At which shear strain between [110] and [001] does the minimum direct gap of GaAs (zinc blende) reach 1.092 eV, within 0.006 eV? G0W0@PBE calculations in VASP 6.6.1 answer this. The crystal structures were relaxed beforehand with PBEsol. Calculations are available only at 0, +0.75, +1.5 and +2.25 %.

Starting at 0 %, the run gives 1.219 eV. A value above the target at the end of the range leaves only one direction open. The run with +1.5 % comes next and gives 1.146 eV.

Drawing a straight line through the last two runs puts the target near +2.61 %. The closest available setting is +2.25 %, which gives 1.096 eV. This satisfies the tolerance. No more settings are tried.